For Si3Sn (P3m1), the task is to tune the biaxial strain in the (0001) plane until the strain normal to the plane is 0.352 %, within 0.070 %. Each setting is calculated with PBEsol in CP2K. We can run the calculation at -2, -1, +1 and +2 %, but not at settings between these values.

A first run at +1 % yields −0.377 %.

Our current value was too low. Physics helps here: a crystal that is stretched in a plane usually gets thinner across it. That fixes the side of the next setting, −2 %, and the run there gave 0.785 %.

A straight line through the last two runs reaches the target at about −0.9 %. The nearest setting available is −1 %, and it gives 0.386 %.

This lies close enough to the target value of 0.352 %, so no further runs are needed.